### Selecting from crystals that contain tin by density

The search covers 8 crystals that contain tin and seeks a density of 4.042 g/cm³, within 0.050 g/cm³, using r2SCAN+D3(BJ) in VASP for one candidate after another. Below, the table shows the mean atomic mass of each candidate, available beforehand.

\begin{tabular}{lrr}
\hline
candidate & structure & mean atomic mass (u) \\
\hline
ZrSnS4 & P3m1 & 56.36 \\
TiSnSe4 & P-3m1 & 80.41 \\
Sn5TeSe8S & P3m1 & 92.33 \\
ZnSn3O4 & Pmm2 & 60.69 \\
TiSnSe2S2 & P3m1 & 64.77 \\
TaSn3Se8 & C2/m & 97.40 \\
Sn4Te5S3 & Pm & 100.75 \\
ZrTi2Sn2Se10 & C2/m & 80.94 \\
\hline
\end{tabular}

Among crystals that contain tin, a higher mean atomic mass mostly goes with a higher density, according to earlier results. The search uses this to choose candidates.

The first candidate is TiSnSe2S2. Its density is 4.745 g/cm³. Too high. A candidate with a lower mean atomic mass follows, namely ZrSnS4 at 56.36 u, and yields 4.075 g/cm³. The crystal therefore fits the target, which ends the search.